# What thickness of a film with (10-10) faces gives ZnO (wurtzite) the minimum direct gap we want?

We want the thickness of a film with (10-10) faces at which ZnO (wurtzite) has a minimum direct gap of 0.90 eV, to within 0.02 eV, and we find it with PBE+D4 calculations in VASP. For the geometry, an earlier relaxation with PBE was used. Only 5.7, 8.5, 11.4 and 14.2 Å are available as settings for the runs.

The first run, at 14.2 Å, gives 0.83 eV. The opening run sat at one end of the range of settings, and its value was too low. With only one direction left to explore, we move to 8.5 Å, which produces 1.03 eV. The results at 8.5 Å and 14.2 Å fall on either side of the target, so we try 11.4 Å, between the two. It gives 0.90 eV. This is close enough to the target of 0.90 eV, and the search stops.

For reference, here are all the runs, in the order they were carried out.

| thickness (Å) | minimum direct gap (eV) |
|---|---|
| 14.2 | 0.83 |
| 8.5 | 1.03 |
| 11.4 | 0.90 |